### Finding the share of Te replaced by S that gives ZnTe (zinc blende) a chosen maximum zone-centre vibration frequency

Calculations with PBE in VASP are used to find the share of Te replaced by S at which ZnTe (zinc blende) has a maximum zone-centre vibration frequency of 263.71 cm⁻¹, to within 4.00 cm⁻¹. At settings other than 0, 25, 50, 75 and 100 %, no runs could be done.

At 0 %, the first calculation gives 167.91 cm⁻¹. With the first run at the limit of the range and its value too low, only the settings on the far side were left to try. 25 % came next and gave 240.97 cm⁻¹. The direction was right, but the step was too small. A run further on, at 50 %, gives 253.80 cm⁻¹. A straight line through the last two runs reaches the target at about 69 %. The nearest available setting is 75 %, which gives 275.03 cm⁻¹. The neighbouring settings 50 % and 75 % gave results on either side of 263.71 cm⁻¹, but neither came within the tolerance. The closer of the two was 50 %, with 253.80 cm⁻¹. A straight line between the two results reaches 263.71 cm⁻¹ at about 62 %.